Tuning the mean nearest-neighbour distance of Mo (bcc) by varying the biaxial strain in the (111) plane

At which biaxial strain in the (111) plane does the mean nearest-neighbour distance of Mo (bcc) come to 2.663 Å, within 0.002 Å? This is found out here by a series of calculations with AM05, carried out in SIESTA. For this question, the settings at which runs can be carried out are -2.25, -1.5, -0.75 and 0 %, and no others.

The search is started at 0 %, where 2.710 Å is obtained. So far the result is too high. It is known that stretching a crystal usually moves its atoms apart. Accordingly, -0.75 % is tried next, and 2.694 Å is obtained. If a straight line is drawn through the last two results, the target is reached at about -2.20 %. The run is made at the nearest available setting, -2.25 %, and gives 2.663 Å. The difference from the target, 2.663 Å, is now within the tolerance, so the search can be ended.